The task is to find the strain along [0001] under uniaxial stress that brings the mean nearest-neighbour distance of Cu2TeSe (P-6m2) to 2.648 Å within 0.001 Å. I use PBE in the unnamed plane-wave code for each run. I can only carry out calculations at -1.6, -0.8, 0, +0.8 and +1.6 % and at no other setting.

My first calculation is at +0.8 %, and the result is 2.645 Å.
So far the value is too low. From physics, stretching a crystal usually moves its atoms apart. I therefore continue with +1.6 %, and the result is 2.650 Å.
Since +0.8 % and +1.6 % are adjacent settings whose results straddle the target of 2.648 Å, and both fall outside the tolerance, no setting succeeds. I report +1.6 % as the closest, with 2.650 Å, and an interpolated estimate of about +1.28 %.